The question is at which biaxial strain in the (0001) plane the minimum direct gap of AlGaCu2O4 (P-3m1) reaches 1.996 eV, within 0.005 eV. I answered it with PBE calculations in CP2K 2026.2. The runs are limited to -3, -2, -1 and 0 %.

Starting at 0 %, I got 1.897 eV. Since the first run already used a setting at the end of the range, there was nowhere to go but back. Its value had been too low. I moved to -1 %. That run gives 1.937 eV.

The direction was right, the distance too short. The next run, at -2 %, gives 1.971 eV. A linear estimate through the last two runs points to about -2.7 %. -3 % is the nearest setting available, and it gives 1.996 eV. This one is within the tolerance. The search is finished.